Calculations with PBEsol in VASP, done one candidate at a time, are used to find which of 11 crystals of space group R-3m has an effective electron mass of 0.25 mₑ within 0.03 mₑ. Below, the minimum direct gap of each candidate is given as found in earlier calculations.

```
candidate  minimum direct gap (eV)
NaN3                         4.422
LiYTe2                       1.958
Li6SeC                       0.919
Cs2ZnS2O6                    4.203
ScCuS2                       1.806
ZrGe5N8                      0.833
SnCN2                        1.415
Mg3Hg2O5                     0.559
Ba2SrP2O8                    5.527
AlInCu2O4                    1.289
YSc2Ga2N5                    1.502
```

Earlier results for crystals of space group R-3m show that those with a larger minimum direct gap mostly have a larger effective electron mass. This guides the choice among the candidates.

1. The search opens with Mg3Hg2O5, whose effective electron mass comes out as 0.17 mₑ.
2. Since the result falls short of the target, Li6SeC follows, its minimum direct gap being larger at 0.919 eV. The result is 0.44 mₑ.
3. The last two points, taken on a straight line, suggest a minimum direct gap of about 0.666 eV. The best remaining match is ZrGe5N8, with 0.833 eV, and its result is 0.18 mₑ.

After three runs, the search ends without a match. The guiding rule and the values obtained place the minimum direct gap of the wanted crystal between 0.833 eV and 0.919 eV, yet no candidate left untried has a value in this interval. Closest was ZrGe5N8, with 0.18 mₑ.